Here the task is to pick, out of 13 single layers, one whose electron affinity is 3.667 eV, within 0.090 eV. Each candidate is run separately with LDA in PySCF. The crystal structures had been relaxed with PBE before these calculations.

For each candidate, the band gap is available from earlier calculations:

| candidate | band gap (eV) |
|---|---|
| Pt2SnTe6 | 0.361 |
| Bi3SbTe3Se3 | 0.456 |
| LiCuBr2 | 2.129 |
| Sn4Te3Se | 0.737 |
| InBi3Te3Se3 | 0.648 |
| GaBi3Te3Se3 | 0.472 |
| InS | 1.499 |
| HfSe2 | 0.754 |
| InTe | 1.286 |
| Pt2SnSe6 | 1.070 |
| GeSnSe4 | 0.203 |
| Ge4Te3Se | 0.852 |
| GeSnS4 | 0.907 |

Among single layers, a larger band gap mostly goes with a smaller electron affinity, at least in earlier results. That is a useful guide here.

The first candidate is GaBi3Te3Se3, and its electron affinity comes out as 5.233 eV. That is too high, so a crystal with a larger band gap comes next: InS, whose band gap is 1.499 eV. It gives 5.003 eV. Too high. Moving to a larger band gap, the next candidate is LiCuBr2 at 2.129 eV, giving 3.674 eV. With that, the search is over, since this crystal meets the target within tolerance.